**A survey of crystals that contain molybdenum in search of a wanted formation energy**

The question here is which of 14 crystals that contain molybdenum has a formation energy of −0.734 eV/atom, within 0.030 eV/atom. The formation energy is calculated with PBEsol in VASP, one candidate at a time.

The mean atomic mass of each candidate is already known and is listed below.

\begin{tabular}{lrr}
\hline
candidate & structure & mean atomic mass (u) \\
\hline
VMoC & P3m1 & 53.0 \\
ZrMoSiC & R3m & 56.8 \\
AlRu2Mo & P4/mmm & 81.3 \\
ZrCr4Mo3N8 & Cm & 43.7 \\
W2MoSiGe5 & C2 & 95.0 \\
Co2RhMo & P3m1 & 79.2 \\
CoMoSi & half-Heusler & 61.0 \\
Nb2MoSi6 & C222 & 50.0 \\
Ti2RuMo & P4/mmm & 73.2 \\
CoRuMo2 & P3m1 & 88.0 \\
Mg4MoN4 & P-43m & 27.7 \\
MoSiSn & P3\_212 & 80.9 \\
CsAlMo2O8 & P-3m1 & 40.0 \\
HfFe2MoSb2 & R3m & 104.9 \\
\hline
\end{tabular}

Earlier results help here. Among crystals that contain molybdenum, those whose mean atomic mass is higher mostly have a formation energy that is higher, and this guides the choice.

For W2MoSiGe5, the first candidate, the result is −0.080 eV/atom.

Being above the target, this points to a lower mean atomic mass, so we try Co2RhMo at 79.2 u. It yields 0.094 eV/atom.

Here the rule of thumb fails: Co2RhMo lies further from the target, which shows that the mean atomic mass is not the only factor. Since the result is too high, we move to Nb2MoSi6, whose mean atomic mass of 50.0 u is lower. Its result is −0.626 eV/atom.

A linear estimate from the last two results suggests a mean atomic mass near 45.6 u. The closest remaining candidate is ZrCr4Mo3N8, at 43.7 u, which yields −0.738 eV/atom.

This is the crystal we wanted, and the search ended after four runs.